Calculations with PBEsol in VASP are used to find the biaxial strain in the (001) plane at which the volume per atom of FeNi2Ge (P4/mmm) equals 11.06 Å³ within 0.02 Å³. Only the settings -2, -1, 0, +1 and +2 % are available for calculation, and no values in between can be run.

First, 0 %: the run gives 11.18 Å³. It is known that stretching a crystal usually gives it more volume. Because the current value is too high, the next run used -2 % and obtained 10.95 Å³. A linear estimate puts the target at roughly -1.0 %, so the next run is at -1 %, the closest setting. It gives 11.07 Å³. This is within the tolerance. The search is complete after three runs.

All runs are collected in the following table in the order they were carried out.

| strain (%) | volume per atom (Å³) |
|---|---|
| 0 | 11.18 |
| -2 | 10.95 |
| -1 | 11.07 |